The question was which of 14 crystals that contain hafnium reaches a bulk modulus of 141.74 GPa within 5.00 GPa, and we answered it by calculating one candidate at a time with PET-OMat-S in UPET 0.3.1. From earlier calculations, the candidates have the following values of formation energy.

```
candidate   structure  formation energy (eV/atom)
Zr2HfVN4         Pmm2                      -1.580
HfNiPt2Si4         Pm                      -0.506
Hf3CoNi2P3       Amm2                      -1.012
ZrHfN              Pm                      -1.305
Hf2GaSi        Pmn2_1                      -0.678
LaZrHf2          Pmm2                       0.205
HfNbAlC         P-3m1                      -0.626
Hf2CoCuGe2        R3m                      -0.518
HfVCo4Si4        Cmmm                      -0.552
ZrHfMoN3         P3m1                      -1.282
ZrHf2B2C         P3m1                      -0.597
HfNb           P2_1/m                       0.065
Hf3Fe8W          P3m1                      -0.210
HfTiB2         P2_1/m                      -0.748
```

The choice is guided by earlier results for crystals that contain hafnium, in which a higher formation energy mostly came with a lower bulk modulus. The search began with Hf2CoCuGe2, with a result of 132.31 GPa. Too low, so a lower formation energy was needed next. HfNbAlC, with a formation energy of -0.626 eV/atom, yields 143.88 GPa. The target, 141.74 GPa, is thus matched within the tolerance, and the search ends with this crystal after two runs.